We look for the pressure that gives AlB7N8 (Fmm2) a band gap of 3.490 eV, within 0.005 eV, using LDA calculations in GPAW. Structures were not relaxed with the method used here but earlier, with r2SCAN+D3(BJ). You may choose from 0, 0.5, 1 and 2 GPa, and no other settings are possible.

The search begins at 0 GPa, which gives 3.521 eV. Since the starting setting was an extreme one and its result came out too high, the search can only move in one direction. Trying 0.5 GPa gives 3.492 eV. That is close enough to 3.490 eV to lie within the tolerance, so the search stops after two runs.